Among 14 crystals of two elements, one with a density of 10.56 g/cm³ (within 0.50 g/cm³) is sought. Candidates are calculated one after the other with PET-MAD-S 1.6 in UPET 0.3.1.

For each candidate, the mean atomic mass is already available:

```
candidate,structure,mean atomic mass (u)
LuSe,rock salt,127
SnO2,Pbca,50
Cu5Ge2,R-3m,66
In2O3,C2/m,56
Rh3Ru7,P3m1,102
Ge2C3,R3m,36
KAu2,P6_3/mmc,144
Zn2Ge,antifluorite,68
TiW4,C2/m,157
SbF3,ReO3 type,45
LiAu3,P6_3/mmc,149
NaSi,C2/c,26
YN,P6_3/mmc,51
Si3N4,Fd-3m,20
```

Earlier results for crystals of two elements indicate that those with a higher mean atomic mass mostly have a higher density, and the choice was guided by this.

The search begins with Zn2Ge. Its density comes out as 6.34 g/cm³. To bring the result up, LuSe was tried, having a higher mean atomic mass of 127 u. It gives 9.49 g/cm³. From a straight line through the two most recent results, a mean atomic mass of about 147 u is expected to meet the target. LiAu3, with 149 u, is nearest among those left and yields 14.97 g/cm³. A straight line through the last two results puts the target at a mean atomic mass of about 131 u. Of the remaining candidates, KAu2 comes nearest (144 u), and it gives 10.47 g/cm³. The search therefore stops here, since this is the crystal that was sought.